We look for a maximum zone-centre phonon frequency without LO shift of 539.51 cm⁻¹, within 20.00 cm⁻¹, among 16 crystals with the cubic perovskite structure. Each candidate is calculated in turn with PBE in Quantum ESPRESSO. Earlier calculations give the following values of bulk modulus for the candidates.

| candidate | bulk modulus (GPa) |
|---|---|
| SrZrO3 | 153.9 |
| KNbO3 | 175.2 |
| YTiO3 | 189.7 |
| RbMgF3 | 64.5 |
| CsPbI3 | 14.9 |
| BaTiO3 | 163.3 |
| KTaO3 | 187.0 |
| LiPbI3 | 15.0 |
| BaTaO3 | 179.8 |
| SrNbO3 | 173.8 |
| KMgF3 | 66.7 |
| KZnF3 | 71.4 |
| KMgH3 | 35.2 |
| PbZrO3 | 155.2 |
| TlPbI3 | 15.5 |
| LaAlO3 | 193.3 |

For crystals with the cubic perovskite structure, earlier results suggest that bulk modulus and maximum zone-centre phonon frequency without LO shift rise together: a higher bulk modulus usually means a higher maximum zone-centre phonon frequency without LO shift. This is how the candidates are chosen.

1. First calculated: TlPbI3, giving 71.88 cm⁻¹.
2. The value falls short, so the next choice is SrZrO3, with a higher bulk modulus of 153.9 GPa. It comes out at 538.10 cm⁻¹.

That matches the target 539.51 cm⁻¹ within the tolerance, and the search ends after two runs.